At what biaxial strain in the (001) plane does the mean nearest-neighbour distance of InSb (I-4m2) come to 3.022 Å, within 0.003 Å? To find out, calculations were run with r2SCAN in VASP 6.6.1. Calculations are available only at the settings -1, -0.5, 0, +0.5 and +1 %.

A first calculation at 0 % gives a value of 3.035 Å. It is established that stretching a crystal usually moves its atoms apart. Since the value so far is too high, the search moved to −1 %, where the calculation gave 3.009 Å.

A straight line through the last two runs reaches the target at about −0.50 %. The nearest available setting is −0.5 %, which gives 3.022 Å. Since this value is within the tolerance of the target value, no further runs are needed.